Screening of films with (100) faces for a target value of work function

The aim is to identify which of 11 films with (100) faces has a work function of 2.8 eV, within 0.1 eV. The work function is calculated for one candidate at a time with PBEsol in VASP.

Earlier calculations provide the mean nearest-neighbour distance for every candidate, as shown below.

<table>
<tr><th>candidate</th><th>crystal structure</th><th>film</th><th>mean nearest-neighbour distance (Å)</th></tr>
<tr><td>Ni2Cu3(100)</td><td>C2/m</td><td>7.2 Å</td><td>2.4164</td></tr>
<tr><td>TiAg(100)</td><td>P4/nmm</td><td>10.1 Å</td><td>2.7522</td></tr>
<tr><td>Nb3Pt2W3Si6Ge4(100)</td><td>–</td><td>12 Å, Pt at the surface</td><td>2.6309</td></tr>
<tr><td>Mg3ZnCdO5(100)</td><td>–</td><td>9 Å, Cd at the surface</td><td>2.0494</td></tr>
<tr><td>TaP2(100)</td><td>C2/m</td><td>11.6 Å</td><td>2.4108</td></tr>
<tr><td>Ir5Se2O8(100)</td><td>–</td><td>11 Å, Se at the surface</td><td>2.0099</td></tr>
<tr><td>Ta2FeO6(100)</td><td>P4_2/mnm</td><td>4.8 Å</td><td>1.8829</td></tr>
<tr><td>W2Mo3(100)</td><td>C2/m</td><td>3.5 Å</td><td>2.4658</td></tr>
<tr><td>VNi3(100)</td><td>I4/mmm</td><td>8.7 Å</td><td>2.4130</td></tr>
<tr><td>RhIr3(100)</td><td>I4/mmm</td><td>3.8 Å</td><td>2.5735</td></tr>
<tr><td>Y3Ru(100)</td><td>Pnma</td><td>3.6 Å</td><td>2.7985</td></tr>
</table>

For films with (100) faces, earlier results indicate that the work function is mostly smaller where the mean nearest-neighbour distance is larger. The candidates are chosen on this basis.

1. VNi3(100) was calculated first and yielded 4.8 eV.
2. As the last result is too high, Y3Ru(100), with a larger mean nearest-neighbour distance (2.7985 Å), was calculated next and gave 2.8 eV.

With this result inside the tolerance, the search among the crystals was concluded after two runs.